## Finding the pressure at which Na3TaNb2O9 (P-3m1) reaches a target lattice parameter a

Here the pressure is varied until the lattice parameter a of Na3TaNb2O9 (P-3m1) comes to 5.530 Å, allowing 0.006 Å either way. Each run is a PBE calculation in VASP. Only the following settings can be run: 0, 5, 10 and 15 GPa.

At 0 GPa the result is 5.623 Å. Here it helps to recall that pressure usually shortens the lattice parameters. The value is currently too high, so the next run uses 5 GPa and gives 5.575 Å. From a straight line through the two most recent results, the target should be at about 9.7 GPa. The run at 10 GPa, as close as possible to that, gives 5.533 Å. This result is close enough to 5.530 Å, and the search ends after three runs.